Which of 12 crystals that contain aluminium has an estimated Vickers hardness of 4.10 GPa, within 0.20 GPa, is settled here by calculating the candidates one after another with PET-OMAD-S in UPET. From earlier calculations, the bulk modulus is available for every candidate. These values appear in the table that follows.

```
candidate,bulk modulus (GPa)
Al3BP4 (P-43m),97
Al2InN3 (I-4m2),173
Al2In4SbAs5 (Cm),55
Al3GaP4 (P-43m),82
Al2In3SbAs4 (Cm),55
AlGa2In2P5 (R3m),72
Al2InP3 (P3m1),76
Al2Ga4As3P3 (C2),73
AlIn2BAs4 (Cm),67
AlGa3In8P12 (P1),69
AlGa3SbP3 (R3m),70
Al2GaIn3Sb6 (C2),45
```

For crystals that contain aluminium, earlier results indicate that a higher bulk modulus usually comes with a higher estimated Vickers hardness. The search uses this as a guide.

First, Al2InN3 is calculated, giving an estimated Vickers hardness of 12.56 GPa. Since the value is too high, a crystal with a lower bulk modulus is chosen next. This is Al2In4SbAs5, with 55 GPa, and it gives 3.97 GPa. Here the tolerance is met, and this crystal is the one that was looked for.